Looking for a target maximum zone-centre phonon frequency without LO shift among crystals of space group R3m

Which of these 11 crystals of space group R3m reaches a maximum zone-centre phonon frequency without LO shift of 179 cm⁻¹ (within 20 cm⁻¹)? We check one candidate after another with MACE-MPA-0 calculations in MACE 0.3.16.

Here is the bulk modulus of each candidate, taken from earlier calculations.

| candidate | bulk modulus (GPa) |
|---|---|
| Fe2Co2Pd | 170.3 |
| ZnSiSb2 | 45.5 |
| ZrHfPb2O6 | 126.1 |
| Zn5Te2SeS2 | 48.6 |
| Al3Ga2AsP4 | 87.9 |
| ZrTi2NbN4 | 268.2 |
| Al2NiAg | 103.2 |
| Li4Au2SiSn | 65.5 |
| NbSi4C5 | 195.0 |
| Sc3ZnGaCdO8 | 149.4 |
| Ge2Sn5Pb3 | 33.9 |

For crystals of space group R3m, earlier results suggest that the bulk modulus and the maximum zone-centre phonon frequency without LO shift tend to rise together: a higher bulk modulus mostly means a higher maximum zone-centre phonon frequency without LO shift. That guides which candidate to try.

Our first calculation is for Al2NiAg. The result is 306 cm⁻¹. That is too high. The next candidate, Li4Au2SiSn, has a lower bulk modulus (65.5 GPa) and gives 367 cm⁻¹. For Li4Au2SiSn, the value went the wrong way despite the rule of thumb. Clearly the bulk modulus does not tell the whole story, but we keep going. To bring the value down, we choose a crystal with a lower bulk modulus, namely Ge2Sn5Pb3 (33.9 GPa). The result is 180 cm⁻¹. This crystal meets the target of 179 cm⁻¹ within the tolerance, and the search ends.